Screening crystals of space group Cm for a chosen minimum direct gap

Runs with rev-vdW-DF2 in VASP are used to find a crystal with a minimum direct gap of 1.160 eV, within 0.070 eV. There are 11 crystals of space group Cm to choose from, and they are calculated one at a time.

The mean nearest-neighbour distance of each candidate is known from earlier calculations. The table lists these values.

```
candidate  mean nearest-neighbour distance (Å)
W4TeSe6S                                  2.53
W2Te3S                                    2.57
MgZn2SnO4                                 2.03
In6Se5S                                   2.64
ZnSnO2                                    2.00
Zr4Se5S3                                  2.59
Sn3PbO4                                   2.17
Ga6Se5S                                   2.44
InB5N6                                    1.51
CaSn3O4                                   2.17
Al6Se5S                                   2.43
```

The choice of candidates is guided by earlier results. For crystals of space group Cm, those with a larger mean nearest-neighbour distance mostly have a smaller minimum direct gap. The first candidate is W2Te3S. Its minimum direct gap comes out as 0.999 eV. The target is higher than this. A smaller mean nearest-neighbour distance is needed. W4TeSe6S, with 2.53 Å, yields 1.209 eV. The target of 1.160 eV is reached within the tolerance. This crystal is the answer, found after two runs.